At which biaxial strain in the (001) plane does the volume per atom of BaMnGe (P4/nmm) reach 30.37 Å³, within 0.03 Å³? This was determined with CHGNet 0.3.0 calculations in the chgnet package. Runs are restricted to -2.4, -1.6, -0.8 and 0 %.

Starting at 0 %, the calculation yields 30.54 Å³. Given that stretching a crystal usually gives it more volume, and that the value so far is too high, the next setting is -0.8 %. It gives 30.37 Å³. The result meets the target of 30.37 Å³ within the tolerance, which ends the search.